Among 11 crystals of space group P3m1, I look for a band gap of 0.46 eV within 0.06 eV. Each candidate is calculated in turn with LDA in CP2K. The geometries come from an earlier relaxation with r2SCAN, not from the method used for the properties. The following table lists the mean atomic mass of all candidates, which is known beforehand.

<table>
<tr><th>candidate</th><th>mean atomic mass (u)</th></tr>
<tr><td>Al4In2BiAs4P</td><td>73.10</td></tr>
<tr><td>Al3In3Sb4N2</td><td>78.37</td></tr>
<tr><td>Al5InP6</td><td>36.30</td></tr>
<tr><td>Zn7CdO8</td><td>43.63</td></tr>
<tr><td>ScAlN2</td><td>24.99</td></tr>
<tr><td>GaAlP2</td><td>39.66</td></tr>
<tr><td>InBP2</td><td>46.89</td></tr>
<tr><td>InAg</td><td>111.34</td></tr>
<tr><td>GaAgO2</td><td>52.40</td></tr>
<tr><td>GaIn5N6</td><td>60.66</td></tr>
<tr><td>MgZn5O6</td><td>37.27</td></tr>
</table>

In earlier results for crystals of space group P3m1, candidates with a higher mean atomic mass mostly showed a smaller band gap. I choose the next candidate accordingly.

1. I start with Al4In2BiAs4P, whose band gap comes out as 0.00 eV.
2. The value lies below the target, so I select GaAgO2, with a lower mean atomic mass of 52.40 u. I find 0.46 eV.

I therefore take this crystal as the one I was looking for, since its result meets the target within the tolerance. In total I made two runs.